To find the pressure that brings the effective electron mass of MoTeSe (P6_3mc) to 0.50 mₑ (within 0.01 mₑ), I ran a series of rev-vdW-DF2 calculations in VASP. For this I'm restricted to runs at 0, 2, 4 and 8 GPa.

First I tried 0 GPa. That gives 0.53 mₑ. With the first run placed at one end of the range of settings and its result too high, all remaining candidates lie on a single side. Among them, 4 GPa comes next, and it gives 0.46 mₑ.

The straight line through the last two results hits the target around 1.7 GPa. The closest setting is 2 GPa, and that gives 0.50 mₑ. That is within the tolerance, so I stopped there.

If it helps, all the runs mentioned above are collected below, oldest first.

```
pressure (GPa)  electron mass (mₑ)
0                             0.53
4                             0.46
2                             0.50
```